### Finding a target minimum direct gap among crystals of four elements

Among 9 crystals of four elements, one with a minimum direct gap of 1.12 eV, within 0.10 eV, was sought. Each candidate was calculated in turn with r2SCAN in VASP. Earlier calculations had already given the mean nearest-neighbour distance for every candidate, as shown in the following table.

| candidate | structure | mean nearest-neighbour distance (Å) |
|---|---|---|
| Sc3Al2InN6 | Amm2 | 2.0100 |
| Pb4TeSeS2 | C2/m | 3.0423 |
| YSc2InN4 | C2/m | 2.2846 |
| Sc3AlInN5 | Imm2 | 2.1817 |
| SnBiPS6 | R3 | 2.3575 |
| LaTaN2O | Fmmm | 2.1479 |
| HfTeH2O6 | R-3 | 1.5590 |
| AgSiBO4 | I-4 | 1.6259 |
| HfTi2Pb3S9 | Cmmm | 2.4877 |

Candidates were chosen using a trend seen in earlier results for crystals of four elements, where a larger mean nearest-neighbour distance mostly came with a smaller minimum direct gap. The first candidate was Sc3AlInN5, with a minimum direct gap of 1.46 eV. Being too high, this pointed to a crystal with a larger mean nearest-neighbour distance. The choice was YSc2InN4, with 2.2846 Å, and it gave 1.63 eV. YSc2InN4 did not follow the rule of thumb, and its result lay further from the target. The mean nearest-neighbour distance was thus not all that counted, and the search went on. To bring the value down, a larger mean nearest-neighbour distance was needed. HfTi2Pb3S9, with a mean nearest-neighbour distance of 2.4877 Å, came next and gave 0.59 eV. The straight line through the two latest results met the target at a mean nearest-neighbour distance of about 2.3842 Å, and SnBiPS6, at 2.3575 Å, was the nearest candidate left. It gave 1.10 eV. The value was within the tolerance, so this crystal was taken as the result of the search.